## A search over the pressure for a target volume per atom of GaAlP2 (R3m)

For GaAlP2 (R3m), the volume per atom depends on the pressure. The aim is a volume per atom of 20.0 Å³, within 0.1 Å³. We calculate it with r2SCAN in GPAW 26.7.0. The choice of setting is limited. A run can be made at 0, 1.5, 3 and 6 GPa only.

The search starts at 6 GPa, which gives 19.4 Å³.

So far the result is too low. It is known that pressure lowers the volume per atom. The search therefore moves to 3 GPa. The value there is 20.0 Å³.

The target of 20.0 Å³ is thus met. The search required two runs.